The task is to find the share of Li replaced by Na that brings the maximum zone-centre vibration frequency of Li2Se (antifluorite) to 257 cm⁻¹ within 10 cm⁻¹. To this end, calculations were performed with PET-OMAD-S in UPET 0.3.1. Calculations can be carried out only at the following settings: 0, 12.5, 50, 87.5 and 100 %.

The initial run was made at 0 % and produced 446 cm⁻¹. The first run used the setting at one end of the range, and its value came out too high. That leaves only the settings on one side, so 50 % is tried next. It gives 327 cm⁻¹. A linear estimate from the last two results places the target at about 79 %. The run was made at 87.5 %, the closest setting available, and yielded 253 cm⁻¹. This lies within the tolerance of the target, and the search is concluded after three runs.